**Search among crystals with the rock-salt structure that contain arsenic for a given density of states near the Fermi level**

Task: among 8 crystals with the rock-salt structure that contain arsenic, find one with a density of states near the Fermi level of 8.73 states/eV per atom, within 0.30 states/eV per atom. Method: PBEsol. Program: FLEUR. One candidate per run. The structures used here come from a relaxation with PBE. That step came first.

The candidates, with their known mean atomic mass:

```
candidate	mean atomic mass (u)
ErAs	121.09
HoAs	119.93
AlAs	50.95
GaAs	72.32
ScAs	59.94
BAs	42.87
InAs	94.87
YAs	81.91
```

The choice uses a trend seen before in crystals with the rock-salt structure that contain arsenic. Crystals of this kind with a higher mean atomic mass mostly have a higher density of states near the Fermi level.

First candidate: AlAs. Its density of states near the Fermi level comes out at 0.42 states/eV per atom.

Too low. So the next candidate has a higher mean atomic mass. This is HoAs, at 119.93 u. Result: 8.61 states/eV per atom.

This is the crystal we were looking for. No further candidate is needed.